The target is a volume per atom of 10.84 Å³ for HfZn2GeO6 (R3), with an accepted deviation of 0.01 Å³. The required biaxial strain in the (0001) plane is found from a series of PBEsol calculations in VASP 6.6.1. Calculations can be performed only at -0.8, 0, +0.8 and +1.6 %.

A first calculation at 0 % yields 10.64 Å³. The value obtained so far is too low. Since stretching a crystal usually gives it more volume, the next run is made with +0.8 %, which gives 10.74 Å³.

The last two runs are joined by a straight line, which meets the target at roughly +1.60 %. A run at +1.6 %, the nearest available setting, yields 10.83 Å³. This is within the tolerance around the target of 10.84 Å³, and the search is ended after three runs.